Dependence of the volume per atom of B2PN (P-3m1) on pressure

This section determines, by rVV10 calculations in the unnamed code, the pressure that brings the volume per atom of B2PN (P-3m1) to 10.737 Å³ within 0.030 Å³. Calculations are available only at the following settings: 0, 1, 2 and 3 GPa.

The first run, at 0 GPa, gives 10.973 Å³. The current result is too high, and pressure lowers the volume per atom. The search therefore moves to 2 GPa. Result: 10.540 Å³.

Assuming a straight line through the last two results, the target lies near 1.1 GPa. The run is made at the closest available setting, 1 GPa, and gives 10.734 Å³. The deviation from 10.737 Å³ is within the tolerance. The search is complete after three runs.